**A target ionisation energy among sheets that contain lead**

Which of 13 sheets that contain lead has an ionisation energy of 6.27 eV, within 0.10 eV? The ionisation energy is calculated with PBE+D3(BJ) in GPAW, one candidate at a time. Earlier calculations supply the band gap for all candidates, which are listed here.

\begin{tabular}{lrr}
\hline
candidate & form & band gap (eV) \\
\hline
PbO & 4 layers & 1.824 \\
TiPbBr6 & single layer & 1.492 \\
MgPb3I8 & 2 layers & 2.506 \\
CaPb3I8 & 2 layers & 2.728 \\
CdPbI4 & 2 layers & 2.161 \\
Sn2PbO3 & 2 layers & 1.039 \\
ZnPbSe2 & 2 layers & 0.944 \\
SnPbI6 & single layer & 0.772 \\
SrPbI2Br2 & single layer & 2.823 \\
GePbAs2 & 2 layers & 0.172 \\
TiPbI3Cl3 & single layer & 1.219 \\
MnPbI2Cl2 & 2 layers & 1.857 \\
SnPbO2 & 4 layers & 0.772 \\
\hline
\end{tabular}

The choice rests on earlier results for sheets that contain lead, in which a larger band gap mostly comes with a higher ionisation energy. The search starts with MgPb3I8, which gives 6.08 eV. The result is too low. Next is CaPb3I8, whose band gap is larger at 2.728 eV, and it gives 6.32 eV. This crystal is the one that was looked for, so the search ends here.